The question is which of 14 silicon interstitials has a defect formation energy of 0.49 eV, within 0.10 eV. The defect formation energy is calculated with PBEsol in GPAW 26.7.0, one candidate at a time.

Below is the maximum shift of a host atom of each candidate, taken from earlier calculations.

```
candidate   crystal structure                                                                      defect  max. shift of a host atom (Å)
WSiC2                  P6_3mc                                           Si interstitial, cell of 33 atoms                          0.192
Si3Ge4Sn                P-43m                                           Si interstitial, cell of 33 atoms                          0.152
Si4Ge                    Imm2                                           Si interstitial, cell of 31 atoms                          0.130
SiGe                       Cm                                           Si interstitial, cell of 37 atoms                          0.189
MoSi4C5                  P3m1                                           Si interstitial, cell of 41 atoms                          0.381
Si14GePb                P-42m                                           Si interstitial, cell of 33 atoms                          2.254
HfSi                     Pnma                                           Si interstitial, cell of 33 atoms                          0.317
Si3GeC2                  P3m1                                           Si interstitial, cell of 25 atoms                          2.288
Si15Ge                   Amm2                                           Si interstitial, cell of 33 atoms                          0.160
Si3Ge2C                  P3m1                                           Si interstitial, cell of 25 atoms                          1.500
Si5Ge2SnC4                 Cm                                           Si interstitial, cell of 25 atoms                          1.078
Co3NiSi8                 Pmmm                                           Si interstitial, cell of 25 atoms                          0.290
LaYSi                  I4/mmm                                           Si interstitial, cell of 31 atoms                          1.714
Si3Ge                  Pmn2_1  Si interstitial, +1.5% biaxial strain in the (001) plane, cell of 33 atoms                          0.213
```

Earlier results for silicon interstitials point to a rule that holds for most of them: a larger maximum shift of a host atom goes with a lower defect formation energy. The candidates were picked on that basis.

The first candidate is the Si interstitial in WSiC2, with a defect formation energy of 1.10 eV. That is too high, so the next candidate has a larger maximum shift of a host atom: the Si interstitial in MoSi4C5, at 0.381 Å. It gives 1.68 eV. Against the rule of thumb, the Si interstitial in MoSi4C5 moved the value away from the target. The maximum shift of a host atom evidently does not decide alone. I continued from there. Since the value is too high, the next choice is the Si interstitial in Si3Ge2C, whose maximum shift of a host atom is larger at 1.500 Å. The result is 0.46 eV. That meets the target of 0.49 eV, and the search stops after three runs.